Screening crystals of space group R3m by minimum direct gap

The task is to find, among 9 crystals of space group R3m, one with a minimum direct gap of 1.794 eV within 0.040 eV. Candidates are calculated one after another using mBEEF in VASP.

From previous calculations we already know the volume per atom of each candidate. These values are collected in the following table.

```
candidate  volume per atom (Å³)
CdHgS2                    26.01
GaAlAs2                   22.85
YScIn2N4                  12.85
ScAlIn2N4                 11.22
Ca2AuN                    20.89
Si7Ge                     20.18
Si7Sn                     21.57
Ba2AuN                    28.60
ScGaIn2N4                 11.55
```

Among crystals of space group R3m, a larger volume per atom has mostly gone with a smaller minimum direct gap in earlier results. This helps us decide which candidate to try. Our first candidate, CdHgS2, gives 0.658 eV. To bring the value up, we pick a crystal with a smaller volume per atom: ScAlIn2N4, at 11.22 Å³. This gives 2.068 eV. A straight line through the last two results puts the target at a volume per atom of about 14.09 Å³. Of the remaining candidates, YScIn2N4 comes nearest (12.85 Å³), and it gives 1.781 eV. That matches the target of 1.794 eV within the tolerance, and the search is complete after three runs.